The question is which share of In replaced by Al gives In4BP5 (Cm) a density of 2.933 g/cm³, with a tolerance of 0.100 g/cm³. Runs with GFN1-xTB in tblite settle it. We can run the calculation only at 0, 50, 75 and 100 %.

A first calculation at 100 % returns 2.338 g/cm³. An extreme setting starts the search, and its result falls short of the target. This leaves candidates on one side only. Among them, 50 % comes next and gives 3.541 g/cm³.

A linear estimate from the last two runs places the target near 75 %. We run at 75 %, the closest available setting, and obtain 2.955 g/cm³. The result is close enough to the target of 2.933 g/cm³, so no further run is needed.